Finding the biaxial strain in the (001) plane at which AlCo (CsCl type) reaches a target Fermi velocity

The task is to tune the biaxial strain in the (001) plane for AlCo (CsCl type) until its Fermi velocity is 2.800 ×10⁵ m/s, give or take 0.010 ×10⁵ m/s. Each run is a PBE calculation in GPAW. The available settings are -2, -1, 0, +1 and +2 %. No other values can be run.

First run: -1 %. Result: 2.823 ×10⁵ m/s. The value is too high. We do not yet know the direction, so we try 0 %. This gives 2.796 ×10⁵ m/s. This meets the target of 2.800 ×10⁵ m/s. The search took two runs. To hit 2.800 ×10⁵ m/s exactly, the setting would be about -0.15 %. This is an interpolation between the runs.